To see at which pressure ScTaO4 (P-4m2) attains an effective hole mass of 1.095 mₑ, within 0.005 mₑ, we run a sequence of calculations with PBEsol in GPAW 26.7.0. The calculations are limited to a fixed set of settings, namely 0, 2.5, 5, 7.5 and 10 GPa, and no values in between are available.

The first run, at 2.5 GPa, gives 1.168 mₑ.

The value is above the target. With a single point the direction is not yet known, so a second run follows at 0 GPa. It gives 1.197 mₑ.

The last step went the wrong way, so we try 5 GPa, on the other side. This gives 1.137 mₑ.

A linear estimate from the last two runs puts the target at roughly 8.5 GPa. The nearest setting is 7.5 GPa, which gives 1.115 mₑ.

The straight line through the two most recent results crosses the target close to 9.8 GPa. So we run at 10 GPa, the nearest setting, and get 1.096 mₑ.

With this the target of 1.095 mₑ is reached within the tolerance, and the search ends after five runs.